The question is which share of Na replaced by Ag brings the mean nearest-neighbour distance of NaLiSe (half-Heusler) to 2.8079 Å, within 0.0050 Å. Calculations with PBE in VASP 6.6.1 answer it. Runs are possible only at 0, 25, 50, 75 and 100 %.

Run one is at 50 %. It gives 2.7493 Å.

Too low. A probe at 0 % is needed to find the direction. It yields 2.8114 Å.

This matches the target within the tolerance. The search ends here.